### Searching crystals that contain tin for a given formation energy

I have 12 crystals that contain tin to choose from and want one with a formation energy of -0.4203 eV/atom, within 0.0500 eV/atom. The formation energy is calculated with PBE+D3(BJ) in VASP, candidate by candidate.

For each candidate, the mean nearest-neighbour distance is known from earlier calculations and is given here.

| candidate | structure | mean nearest-neighbour distance (Å) |
|---|---|---|
| MoSnSe4 | P2_1/m | 2.615 |
| Sn2Te2SeS | Cm | 2.768 |
| W3SnTe5Se3 | Pm | 2.687 |
| HgSnSe3 | P3m1 | 2.731 |
| Sn3Se4S2 | R3 | 2.654 |
| MoSnTeO8 | P3m1 | 1.813 |
| VSnTe4 | P2/m | 2.730 |
| ReSnS4 | P2_1/m | 2.450 |
| Ca2CdSnF8 | P4mm | 2.239 |
| CdSnO2 | Imma | 2.216 |
| SnPbI6 | R3 | 2.947 |
| W3SnTe3Se5 | Pm | 2.608 |

Within crystals that contain tin, the earlier data show that a larger mean nearest-neighbour distance usually means a higher formation energy. This guides which crystal I look at next.

I begin the search with CdSnO2 and obtain a formation energy of -1.0548 eV/atom. To bring the value up, I go to a crystal with a larger mean nearest-neighbour distance: W3SnTe3Se5 (2.608 Å). It gives -0.1627 eV/atom. A linear estimate based on the last two results points to a mean nearest-neighbour distance of about 2.495 Å. With 2.450 Å, ReSnS4 is the closest candidate left. It gives -0.4316 eV/atom. This candidate is the one I wanted, found after three runs.